**Biaxial strain in the (0001) plane required for a given mean nearest-neighbour distance of GaInN2 (P3m1)**

Question: at which biaxial strain in the (0001) plane does the mean nearest-neighbour distance of GaInN2 (P3m1) reach 2.0334 Å, within 0.0010 Å? Calculations with MACE-MPA-0 in MACE are used to answer it. The available settings are restricted to -1.2, 0, +1.2 and +2.4 %.

At 0 %, the first calculation yields 2.0144 Å. With the result too low, the search turns to the side indicated by physics: stretching a crystal usually moves its atoms apart. Accordingly, +1.2 % is run next and returns 2.0240 Å. By a linear estimate through the last two points, the target lies at about +2.4 %. The next run uses +2.4 % and yields 2.0335 Å. This meets the target of 2.0334 Å: at +2.4 % the value is 2.0335 Å. The search took three runs.